The task is to find, among 10 sheets that contain bismuth, a crystal whose electron affinity lies within 0.1 eV of 4.4 eV. Candidates are calculated one after the other with LDA in GPAW. All structures used here had first been relaxed with r2SCAN+D3(BJ). For each candidate, the band gap is already known from earlier calculations and is given below.

```
candidate                     form  band gap (eV)
BiSbTe3               single layer            0.7
Bi2S3                     3 layers            0.6
BiSbSe3                   2 layers            0.3
Bi2S2O                    2 layers            0.6
BiSbTe2Se             single layer            0.7
BiBr3                 single layer            2.9
Bi2TeSe2   turned 180°, Se over Te            0.7
BiSbS2I2                  2 layers            1.5
Bi2Sb4Te9             single layer            0.7
Bi2Se3                    3 layers            0.4
```

Since earlier results for sheets that contain bismuth show that those with a larger band gap mostly have a smaller electron affinity, the band gap of each candidate offered a guide to where its electron affinity would lie.

Starting with BiSbSe3, the calculation gives 5.3 eV.

With the value too high, a candidate with a larger band gap follows. BiSbS2I2, whose band gap is 1.5 eV, gives 4.2 eV.

This is too low, so a crystal with a smaller band gap is next: BiSbTe2Se, whose band gap is 0.7 eV. It gives 4.5 eV.

This matches the target of 4.4 eV, so the search stops with this crystal.